Using biaxial strain in the (0001) plane to steer ZnS (P6_3mc) toward a chosen minimum direct gap

At which biaxial strain in the (0001) plane does the minimum direct gap of ZnS (P6_3mc) reach 2.669 eV, within 0.008 eV? We answer this with rSCAN calculations in GPAW. The geometries were taken from an earlier relaxation with PBEsol. The settings available for the runs are -1.6, -0.8, 0, +0.8 and +1.6 %, and no others.

The search opens with a run at -1.6 %, which gives 2.821 eV. The value from the first run, made at the extreme setting, is too high. With only one direction left, we take 0 % next. The result is 2.807 eV. This moved in the right direction, though not far enough. The next run is further on, at +1.6 %, and gives 2.665 eV. This is within the tolerance, so the search ends here.